Which of 16 crystals of space group Cm has a density of 7.958 g/cm³, to within 0.200 g/cm³? To answer this, candidates are calculated one after another with PBE+D3(BJ), using VASP 6.6.1.

The search can draw on the mean atomic mass, which is known for each candidate and listed below.

```
candidate	mean atomic mass (u)
Nb3Se5S	78.4
MgPbBr2Cl2	77.0
BiSb5Te6Se3	121.4
Ta2W2Se7S	109.5
W2MoSeS5	78.1
TaMo3TeS7	68.4
TaNbS4	67.0
MgCuBr3Cl	60.5
W3MoSe3S5	87.1
ZnBe2CdTe2Se2	76.1
GaSb3Te4Se2	110.3
ZrHf3Se2S6	81.4
HfPt2Se5S	110.6
W3MoS8	75.3
AlB7P2N6	15.5
PtSn3Se2S6	75.1
```

The choice among the candidates draws on earlier results for crystals of space group Cm, in which those with a higher mean atomic mass mostly also have a higher density.

The search started from HfPt2Se5S, for which the calculated density is 8.588 g/cm³. The last result is too high, so a crystal with a lower mean atomic mass was taken next: Ta2W2Se7S, with a mean atomic mass of 109.5 u. It gave 8.954 g/cm³. The result for Ta2W2Se7S moved away from the target, contrary to the rule of thumb, which indicates that mean atomic mass is not the only factor. The search continues. As the value is too high, the search moved to a lower mean atomic mass, taking ZrHf3Se2S6 (81.4 u). The outcome was 6.057 g/cm³. Since the value falls short of the target, the next candidate was chosen with a higher mean atomic mass. This is W3MoSe3S5, at 87.1 u, and the result was 7.900 g/cm³. The result matches the target of 7.958 g/cm³, so this is the crystal that was looked for.